The aim here is to find the share of Si replaced by Hf at which SiO2 (rutile) has a bulk modulus of 294 GPa, give or take 3 GPa. Each run uses PBEsol in VASP. Runs can be done only at 0, 25, 75 and 100 %, and at no other settings.

We start at 100 %, which gives 229 GPa. Run one used an extreme setting, and its value was too low. That leaves settings on one side only, and 75 % comes next, giving 233 GPa. Since the last step helped but fell short, we continue to 0 %. The result is 294 GPa. Close enough to 294 GPa, so no further runs are needed.